Finding a crystal with a wanted maximum zone-centre phonon frequency without LO shift among crystals that contain barium

The question is which of 11 crystals that contain barium has a maximum zone-centre phonon frequency without LO shift of 635.34 cm⁻¹, within 20.00 cm⁻¹. We calculate the maximum zone-centre phonon frequency without LO shift with PET-OMat-S in UPET 0.3.1, one candidate at a time. We start from the volume per atom of each candidate, which earlier calculations provide:

| candidate | structure | volume per atom (Å³) |
|---|---|---|
| BaPI | Cc | 37.2 |
| BaMnBiSb | I4/mmm | 32.0 |
| BaCuGe3 | I4mm | 21.8 |
| BaMn2PbO6 | P-6m2 | 13.9 |
| BaSrAl7Ge | P4mm | 22.9 |
| Ba2ZrVO6 | P4/mmm | 14.0 |
| BaTiH2S2 | Pmm2 | 15.6 |
| BaCdSeO | Cmcm | 24.1 |
| BaSnS2 | R-3m | 29.5 |
| Ba3Sn2O7 | I4/mmm | 16.1 |
| BaCaSn2O6 | P4/mmm | 14.1 |

Within crystals that contain barium, earlier results link a larger volume per atom to a lower maximum zone-centre phonon frequency without LO shift in most cases. This relation shapes the choice of candidates.

1. For the first candidate, BaCdSeO, the result is 521.49 cm⁻¹.
2. This falls short of the target. A candidate with a smaller volume per atom is needed, and BaCuGe3, with a volume per atom of 21.8 Å³, gives 193.58 cm⁻¹.
3. Against the rule of thumb, BaCuGe3 takes us further from the target. Clearly the volume per atom is not the only factor. Since the value is too low, we picked BaMn2PbO6, which has a smaller volume per atom of 13.9 Å³. The result is 642.53 cm⁻¹.

This crystal is the one we were looking for, so the search stops here.